For Al2GaP3 (P3m1), runs with HSE06@PBE in GPAW were used to locate the strain along [0001] under uniaxial stress that gives a band gap of 2.228 eV ± 0.006 eV. Before the present calculations, each structure was relaxed with PBEsol. Calculations are available only at the following settings: 0, +1, +2 and +3 %.

The run at 0 %, the first of the series, gives 2.261 eV. A value that is too high at the outermost setting leaves only one direction open. This was the outcome of the first run, and the search continued with +2 %, which gave 2.187 eV. A linear estimate from the last two results places the target near +0.9 %. The closest setting, +1 %, gives 2.229 eV. The search therefore ends, having required three runs in total.